To find the share of Ag replaced by Na for which the lattice parameter a of LiAgS (half-Heusler) equals 6.02 Å within 0.01 Å, we run a series of PBE calculations in GPAW. The calculations are limited to a fixed set of settings, namely 0, 25, 50, 75 and 100 %.

Our first run is at 25 % and gives 6.06 Å. Since the result is too high and the direction is not yet known, a second run at 75 % is needed. It yields 6.15 Å. From a linear estimate based on the last two runs, the target lies at about 3 %. Running at 0 %, the nearest available setting, yields 6.02 Å. The result falls within the tolerance, which completes the search in three runs.

All runs mentioned above appear in the table below, arranged in the order in which they were performed.

| share replaced (%) | a (Å) |
|---|---|
| 25 | 6.06 |
| 75 | 6.15 |
| 0 | 6.02 |